### Locating a crystal with a specified effective electron mass among crystals that contain arsenic

This search aimed to find, among 11 crystals that contain arsenic, one whose effective electron mass came within 0.010 mₑ of 0.313 mₑ. Each candidate was calculated in turn with PBE using GPAW. For each candidate, the band gap from earlier calculations is collected in the table below.

```
candidate     structure  band gap (eV)
Al2AsPO8            I-4          4.485
In2BAsP2           Imm2          0.298
Al2Ga2InAs5        Imm2          0.435
Al3InAs2P2         Pmm2          1.202
KCa4AsO3          P-6m2          1.268
AlGaSbAs     I2_12_12_1          0.573
Si3As4            P-43m          0.407
Al6AsP5            P3m1          1.630
KAsO2              R-3m          0.535
BaCd2AsP           P4mm          0.345
CaMgAsBr           Pmm2          1.018
```

Earlier results for crystals that contain arsenic showed that those with a larger band gap mostly had a larger effective electron mass, and this guided the choice of candidates.

For the first candidate, KCa4AsO3, the calculation gave an effective electron mass of 0.383 mₑ. This was too high, so a crystal with a smaller band gap was tried next: CaMgAsBr, with a band gap of 1.018 eV. It gave 0.208 mₑ. As the result lay below the target, Al3InAs2P2 was taken next for its larger band gap of 1.202 eV, and it gave 0.306 mₑ. With this result the crystal being looked for had been found, after three runs.